Calculations with BLYP in Quantum ESPRESSO were used to determine the biaxial strain in the (0001) plane at which K2TeO3 (P-3) attains a minimum direct gap of 3.766 eV, within 0.004 eV. The crystal structures used here had previously been relaxed with PBEsol. Within this study, runs can be made at -4.5, -3, -1.5 and 0 % and at no other setting.

We started at 0 %, which gives 3.788 eV. -3 % was tried next, because the first run, made at the end of the range of settings, gave a value that was too high and left candidates on one side only. It gave 3.736 eV.

At -1.5 %, the setting closest to the linear estimate of -1.3 %, the result is 3.765 eV. Since this result is within the tolerance, no further runs were needed. In total, the search took three runs.